Finding the thickness of a film with (100) faces that gives YTeF (P4/nmm) the minimum direct gap we want

The question here is simple: which thickness of a film with (100) faces gives YTeF (P4/nmm) a minimum direct gap of 2.856 eV, to within 0.010 eV? We answer it step by step with PBE0@PBE calculations in GPAW. Note for beginners: the structures were not relaxed with the same method. That step was done beforehand with PBE. Runs are possible at 6.1, 8.1, 10.1 and 12.2 Å, and at no other settings in between or beyond these.

A first run at 10.1 Å returns 2.447 eV.

Since the result is too low and one point tells us nothing about the direction, we add a run at 6.1 Å. This gives 2.882 eV.

Since the target falls between the values at 6.1 Å and 10.1 Å, the next run is at 8.1 Å, in between. This gives 2.850 eV.

This is within the tolerance, so the search ends here.